# LaAlO3 (cubic perovskite): adjusting the strain along [111] under uniaxial stress to match a given uniaxial stress

Here is a search problem. For LaAlO3 (cubic perovskite), at which strain along [111] under uniaxial stress does the uniaxial stress come to −6.237 GPa within 1.000 GPa? The runs use PBEsol in GPAW 26.7.0. Only the settings -3, -1.5, +1.5 and +3 % are open to us, so we work with these.

At +1.5 %, the first calculation gives 5.434 GPa. The value so far is too high. Since more stretching needs more tensile stress, the next setting should be −3 %. It gives −12.150 GPa.

From the last two results, a straight line suggests about −1.5 %. So we try −1.5 %, the nearest available setting. The result is −5.848 GPa. That is close enough to the target of −6.237 GPa, and we can stop.